This search asks which biaxial strain in the (0001) plane gives InSe (P6_3/mmc) a maximum zone-centre phonon frequency without LO shift of 221 cm⁻¹, within 1 cm⁻¹. The calculations are done with r2SCAN+D3(BJ) in VASP. Runs can be done at -2, -1, 0, +1 and +2 %, but not at any setting in between or beyond.

The search begins at +1 %, with a result of 225 cm⁻¹. That is too high, and one run does not show which way to go, so a second run is made at +2 %. It gives 221 cm⁻¹. This result is close enough, so no further runs are needed.